Calculations with LDA (SIESTA 5.4.2) are used to find the strain along [001] under uniaxial stress that brings the mean nearest-neighbour distance of SiO2 (rutile) to 1.765 Å, within 0.001 Å. Calculations are available only at the following settings: 0, +0.75, +1.5 and +2.25 %.

The search starts at 0 %, giving 1.758 Å. The current value is too low. Since stretching a crystal usually moves its atoms apart, the next run uses +0.75 % and gives 1.765 Å. As this is within tolerance of the target value, no further runs are needed.